The strain along [100] under uniaxial stress giving a volume per atom of 11.67 Å³ ± 0.01 Å³ for V2O5 (Pmmn) is sought. Runs are made with LDA in Quantum ESPRESSO 7.5. Runs are possible only at the following settings: -1, 0, +1 and +2 %.

The first run is made at 0 %. Result: 11.61 Å³.

Because stretching a crystal usually gives it more volume, and the value obtained so far is too low, the search was moved to +2 %. This run gave 11.67 Å³.

This falls within the tolerance, so no further settings were tried.